Which of these 11 crystals that contain sulfur has a band gap of 2.06 eV, within 0.10 eV? The band gap is calculated with HSE03 in VASP, one candidate at a time. The structures used here come from an earlier relaxation with r2SCAN. The table below gives the known mean atomic mass for each candidate.

```
candidate,mean atomic mass (u)
Na2Se2S (Cmc2_1),47
Zn5TeSeS3 (Imm2),63
ZnS (zinc blende),49
Sr2SeS (P4/mmm),72
Mg2Ge2Te3SeS2 (Cm),72
Be4CdSe2S3 (R3m),40
HgS (zinc blende),116
CdHgS2 (P4/mmm),94
Mg5TeSeS3 (Imm2),42
Na2S3 (Cmc2_1),28
ScCuSeS (Pmm2),55
```

Among crystals that contain sulfur, a higher mean atomic mass has mostly gone with a smaller band gap in earlier results. That is a useful guide for picking the next candidate.

The search starts with Na2Se2S, which gives 1.42 eV. To bring the value up, a crystal with a lower mean atomic mass is needed. Na2S3, with a mean atomic mass of 28 u, gives 2.01 eV. That matches 2.06 eV within the tolerance, so this crystal is the one sought, found after two runs.